## Searching crystals of space group I-42d for a chosen volume per atom

Question: which of 11 crystals of space group I-42d has a volume per atom of 31.287 Å³, within 0.400 Å³? We calculate the volume per atom one candidate at a time, using HSE06 in VASP 6.6.1.

We list the mean atomic mass of each candidate, which is already known.

```
candidate,mean atomic mass (u)
CuSbN2,53.3
GaCuTe2,97.1
AlAuSe2,95.5
ZnSnSb2,106.9
Ga2SiSe,61.6
AlAgS2,49.7
CdSnP2,73.3
SnS2,60.9
CaSiAs2,54.5
Ga2GeS,61.0
NaAlTe2,76.3
```

Among crystals of space group I-42d, a higher mean atomic mass mostly goes with a larger volume per atom. This comes from earlier results. It helps us pick the next candidate. The search begins with CdSnP2, which gives 25.474 Å³. The value falls short. AlAuSe2 has a higher mean atomic mass, namely 95.5 u. We calculate it and get 24.203 Å³. The result for AlAuSe2 moved away from the target, against the rule of thumb. So the mean atomic mass is not all that matters. Since the value is too low, we look for a higher mean atomic mass. ZnSnSb2 has 106.9 u. It gives 31.541 Å³. The result is close enough to the target. So this crystal is the one we wanted.